For CaFeSO (Cmc2_1), the aim is to find the pressure at which the lattice parameter c becomes 10.7998 Å, within 0.0300 Å. This was done with PBE, using VASP 6.6.1. Keep in mind that we can run it at 0, 2, 4 and 8 GPa, and at no other setting.

The first run was at 8 GPa, with a result of 10.5588 Å.

Up to now the value is too low. It is known that pressure usually shortens the lattice parameters. Following that, the search moves on to 4 GPa, where the result is 10.7962 Å.

This result is close enough to 10.7998 Å, so no further runs are needed. The search took two runs in total.